We screened 11 crystals that contain niobium for a mean nearest-neighbour distance of 2.919 Å, within 0.020 Å, by calculating one candidate at a time with SevenNet-l3i5 in SevenNet.

For all candidates, the mean atomic mass was available beforehand and is listed below.

```json
[
  {"candidate": "HfNb2 (cubic Laves)", "mean atomic mass (u)": 121},
  {"candidate": "KNaNbVO6 (Pmmm)", "mean atomic mass (u)": 30},
  {"candidate": "Nb3VO8 (Pmmm)", "mean atomic mass (u)": 38},
  {"candidate": "NbVO5 (Pmn2_1)", "mean atomic mass (u)": 32},
  {"candidate": "SrLi2TaNbO7 (I4mm)", "mean atomic mass (u)": 41},
  {"candidate": "NbCo4W (P-6m2)", "mean atomic mass (u)": 85},
  {"candidate": "HfNbCN (C2)", "mean atomic mass (u)": 74},
  {"candidate": "Ca2NbBiO6 (I4/m)", "mean atomic mass (u)": 48},
  {"candidate": "TaNbAl2O8 (Cm)", "mean atomic mass (u)": 38},
  {"candidate": "Zr4Nb2CN5 (Pm)", "mean atomic mass (u)": 53},
  {"candidate": "Hf2Nb2VC5 (R3m)", "mean atomic mass (u)": 65}
]
```

Earlier results for crystals that contain niobium showed that those with a higher mean atomic mass mostly had a larger mean nearest-neighbour distance. This trend guided the choice of candidates.

The calculation for Nb3VO8, the first candidate, yielded 2.018 Å.

As the result was too low, HfNb2 followed, with a higher mean atomic mass of 121 u. It gave 2.920 Å.

This value fell within the tolerance, so the crystal was accepted and the search was concluded.